At what biaxial strain in the (0001) plane does the shear modulus of MgGeN2 (R-3m) come to 144.1 GPa, within a tolerance of 3.0 GPa? Calculations with PBEsol in Quantum ESPRESSO 7.5 are used to find out. For this question the available runs cover -1.5, 0, +1.5 and +3 % only.

The first run, at 0 %, gives 152.3 GPa. Since the result is too high and one run cannot indicate the direction, +3 % is tried next, with the result 120.8 GPa.

As the target sits between the results at 0 % and +3 %, the next calculation uses +1.5 % from within that range, with the result 136.8 GPa. Although 0 % and +1.5 % are adjacent settings whose results enclose the target of 144.1 GPa, neither falls within the tolerance, so the search finds no match. Of the two, +1.5 % comes closest at 136.8 GPa. A linear interpolation between them suggests the target would be reached near +0.8 %.